Using PET-OMat-S+D3(BJ) in UPET, we search for the pressure at which the lattice parameter a of Na2PtO6 (R-3) lies within 0.01 Å of 5.92 Å. Runs are available only at 0, 1.5, 3 and 6 GPa, and no intermediate settings may be used.

We begin at 0 GPa and obtain 6.02 Å. So far the value is too high. Since pressure usually shortens the lattice parameters, the next setting should lie on the side that corrects this, and we therefore try 3 GPa, which gives 5.90 Å.

The results at 0 GPa and 3 GPa bracket the target, so we choose 1.5 GPa between them. This gives 5.96 Å. The search therefore ends without a setting that satisfies the tolerance. Between the neighbouring settings 1.5 GPa and 3 GPa the result passes through the target of 5.92 Å, but neither run lands close enough to it. The best we can offer is 3 GPa, with 5.90 Å. Interpolating linearly between the two results, we would expect to reach the target at about 2.5 GPa.